The task is to find the strain along [001] under uniaxial stress at which InBN2 (P-4m2) has a band gap of 0.673 eV, to within 0.020 eV. Each run uses PBEsol in Quantum ESPRESSO. Runs can only be done at -1.5, 0, +1.5 and +3 %. Nothing in between is available.

At 0 %, the first calculation yields 0.778 eV. Too high so far, and one run alone gives no direction. At +1.5 %, the second run yields 0.670 eV. The target of 0.673 eV is met within the tolerance, and the search finishes after two runs. Between the runs, interpolation gives about +1.46 % as the point of exactly 0.673 eV.